Using PBE+D3(BJ) in GPAW 26.7.0, we determine the pressure at which AlB5As6 (Amm2) attains a volume per atom of 18.52 Å³, to within 0.06 Å³. We compute this quantity only at 0, 0.5, 1 and 2 GPa.

Starting at 1 GPa, we obtain a value of 17.87 Å³. The value so far is too low. Since pressure lowers the volume per atom, the next run uses 0.5 GPa, which gives 18.15 Å³.

A straight line through the last two runs reaches the target at about −0.16 GPa. The nearest available setting, 0 GPa, gives 18.48 Å³. This result lies within the tolerance, and the search ends.